At what pressure does the lattice parameter b of AlB2N3 (Amm2) come to 2.6716 Å, within 0.0004 Å? To find out, calculations were run with rev-vdW-DF2 in VASP 6.6.1. Calculations are available only at the settings 0, 1, 2 and 3 GPa.

The search begins at 0 GPa, where the result is 2.6745 Å.
It is established that pressure usually shortens the lattice parameters. Since the value so far is too high, the search moved to 1 GPa, where the calculation gave 2.6715 Å.
That result is within the tolerance, and the search is complete after two runs.